### Finding the right share of Ga replaced by Al for a chosen maximum zone-centre vibration frequency in GaAs (zinc blende)

For GaAs (zinc blende), the aim is a maximum zone-centre vibration frequency of 346 cm⁻¹, within 6 cm⁻¹. The question is what share of Ga replaced by Al gets there, and PET-OMAD-S calculations in UPET 0.3.1 answer it. The search is confined to 0, 25, 50, 75 and 100 %, as these are the only settings at which runs can be made.

To begin with, a calculation at 75 % yields 362 cm⁻¹. Too high, then. To learn which way the value moves, a second calculation at 100 % follows, and it yields 374 cm⁻¹. The last two points, joined by a straight line, suggest about 42 %. Taking the nearest setting, 50 %, the result is 358 cm⁻¹. The last step went the right way but not far enough, so the next run goes further, to 25 %. It gives 344 cm⁻¹. That meets the target within the tolerance, so no further runs are needed. Strictly, interpolation between the runs suggests 346 cm⁻¹ is hit at about 28.6 %.

Laid out in order, the runs described above look like this.

```
share replaced (%),max. vibration at Γ (cm⁻¹)
75,362
100,374
50,358
25,344
```